For CrSi2 (P6_222), which strain along [0001] under uniaxial stress brings the mean nearest-neighbour distance to 2.5169 Å, within 0.0020 Å? Each trial is a SevenNet-0 calculation in SevenNet 0.13.0. The available settings are 0, +1, +2 and +3 %. There are no runs at any other setting.

At +2 %, the result is 2.5048 Å. We know that stretching a crystal usually moves its atoms apart. With the current value too low, that points to +3 %, and the run there gives 2.5160 Å. Inside the tolerance. The search finishes after two runs.